# Step by step: reaching a chosen volume per atom in YNbO4 (P-4m2) by changing the pressure

Here we search for the pressure that gives YNbO4 (P-4m2) a volume per atom of 10.638 Å³, with a tolerance of 0.030 Å³, by running LDA calculations in GPAW. Runs are available at 0, 1.5, 3 and 6 GPa and at no other settings.

A first calculation at 1.5 GPa yields 10.777 Å³. It helps to recall that pressure lowers the volume per atom. With the value too high, this points us toward 6 GPa, which gives 10.553 Å³. A straight line through the last two runs reaches the target at about 4.3 GPa. The nearest available setting is 3 GPa, which gives 10.699 Å³. None of the available settings gives a result within the tolerance. The target of 10.638 Å³ falls between the results for 3 GPa and 6 GPa, which are neighbours. The closest is 3 GPa, with 10.699 Å³. Linear interpolation between the two results suggests the target would be met at about 4.3 GPa.